**Searching crystals that contain calcium for a target refractive index**

The goal is a crystal with a refractive index of 1.399, within 0.040. The candidates are 9 crystals that contain calcium. We compute them one after another with PBEsol in VASP 6.6.1. The table gives the band gap of the candidates, taken from earlier calculations.

| candidate | structure | band gap (eV) |
|---|---|---|
| CaAl2Te4 | P-42m | 1.1 |
| CaHfF6 | Fm-3m | 7.5 |
| CaS | rock salt | 2.2 |
| CaHfO3 | cubic perovskite | 3.6 |
| Ca2SbCl | P3m1 | 1.3 |
| CaZnTeSe | P3m1 | 1.4 |
| CaMgC4 | Cmmm | 1.7 |
| Rb2Ca2BrCl5 | Cmmm | 4.6 |
| CaZrF6 | Fm-3m | 7.0 |

Previous results on crystals that contain calcium indicate that the refractive index is mostly lower where the band gap is larger. The search relies on this trend.

The first candidate is CaZnTeSe. Its refractive index comes out as 2.503. The result is too high. We therefore pick a crystal with a larger band gap: CaHfF6, at 7.5 eV. It gives 1.396. The target, 1.399, is thus met by this crystal. In total the search took two runs.